**Locating the biaxial strain in the (001) plane that yields a desired mean nearest-neighbour distance for CdCu2SnO4 (C2/m)**

This section locates the biaxial strain in the (001) plane at which the calculated mean nearest-neighbour distance of CdCu2SnO4 (C2/m) equals 1.9203 Å, within 0.0020 Å. All runs use MACE-MPA-0+D3(BJ) in MACE. Calculations are available only at -2, -1, 0, +1 and +2 %.

Starting from 0 %, the calculation gives 1.9281 Å. The value obtained so far is too high. It is known that stretching a crystal usually moves its atoms apart, so the search moves to -2 % and obtains 1.9127 Å. Drawing a straight line through the last two results points to about -1.0 %. The run at -1 %, closest to this, gives 1.9201 Å. No further adjustment is required, as this result meets the tolerance.